Which of 15 crystals that contain magnesium has a minimum direct gap of 1.89 eV, within 0.10 eV? We calculate the minimum direct gap of one candidate at a time with revTPSS in VASP. A prior relaxation with r2SCAN fixes the crystal structures used here.

The search can draw on the mean atomic mass, known for all candidates and listed below.

\begin{tabular}{lr}
\hline
candidate & mean atomic mass (u) \\
\hline
MgTe2 (Pa-3) & 93.2 \\
SrMgSe2 (P4/mmm) & 67.5 \\
Mg4As2Se (P-6m2) & 46.6 \\
Mg2ZnCd3O6 (P2/m) & 45.6 \\
MgHgTe2 (R3m) & 120.0 \\
MgCd2Te3 (Imm2) & 105.3 \\
MgZnSn2O6 (R3) & 42.3 \\
Mg3Cd2O5 (Immm) & 37.8 \\
CaMgS2 (P4/mmm) & 32.1 \\
Mg5ZnO6 (P4/mmm) & 23.6 \\
Mg3Al2N4 (C2/c) & 20.3 \\
MgSnO2 (Pmmn) & 43.8 \\
Mg3ZnO4 (Cmmm) & 25.3 \\
MgZnSn4O10 (Amm2) & 45.3 \\
Mg5CdO6 (P4/mmm) & 27.5 \\
\hline
\end{tabular}

Earlier data on crystals that contain magnesium suggest that the mean atomic mass and the minimum direct gap move apart: a higher mean atomic mass mostly comes with a smaller minimum direct gap. The choice of candidates follows this.

First up is Mg5CdO6, yielding 3.02 eV.

To bring the value down, we try SrMgSe2, with a mean atomic mass of 67.5 u, which is higher. It returns 1.17 eV.

The last two results, joined by a straight line, suggest a mean atomic mass of about 51.9 u. Among those left, Mg4As2Se (46.6 u) fits best. Its result is 0.86 eV.

Mg4As2Se goes the wrong way, which shows that the mean atomic mass alone does not decide the outcome. We carry on. Since the value lies below the target, we choose CaMgS2 for its lower mean atomic mass, 32.1 u. Its result is 2.54 eV.

On a straight line, the target sits at a mean atomic mass around 37.7 u. We pick Mg3Cd2O5, whose mean atomic mass of 37.8 u comes closest, and obtain 1.87 eV.

This crystal fits the target, and the search finishes after five runs.